This entry records a search among 10 crystals that contain aluminium for one with a minimum direct gap of 2.41 eV, within 0.20 eV. Candidates are calculated one after another with G0W0@PBE, using VASP 6.6.1. Structural relaxation was carried out separately, with PBEsol, before these values were calculated. The table below gives the known mean atomic mass of every candidate.

```
candidate           mean atomic mass (u)
AlGaInSb3 (Cm)                      96.1
ScAlGa2N4 (Pm)                      33.4
Al2PN (Pmc2_1)                      24.7
ScAlO3 (Cm)                         24.0
ScAl3N4 (P-43m)                     22.7
AlF3 (ReO3 type)                    21.0
AlB5N6 (P3m1)                       13.8
YScAl2O6 (I-42m)                    28.4
MgZrAl2O6 (P4/mmm)                  26.5
Al3GaAs3P (Pm)                      50.8
```

For crystals that contain aluminium, previous results suggest that the minimum direct gap is mostly smaller when the mean atomic mass is higher, and the candidates are chosen with this in mind.

First, YScAl2O6 is calculated: 5.10 eV. This is too high, so a crystal with a higher mean atomic mass is tried next: Al3GaAs3P, whose mean atomic mass is 50.8 u. It gives 2.09 eV. As the result is too low, the search moves to a lower mean atomic mass, choosing ScAlGa2N4 (33.4 u). This gives 3.93 eV. The search ended without a match. Going by the results so far and the rule that guided the search, the wanted crystal should have a mean atomic mass between 33.4 u and 50.8 u, but none of the untried candidates falls within that range. The closest result was that of Al3GaAs3P, at 2.09 eV.